To establish the pressure that gives RbAgI2 (P-3m1) a change in volume per atom of −12.2 %, within 0.4 %, a series of PET-MAD-S 1.6 calculations is run in UPET. Calculations are available only at 1, 2, 3 and 4 GPa.

Initially, a run is made at 2 GPa. It returns −7.4 %. Since the result exceeds the target and the direction of the dependence is not yet known, a further run follows at 4 GPa. The result there is −12.4 %. The value is thus close enough to the target of −12.2 %, and the search concludes.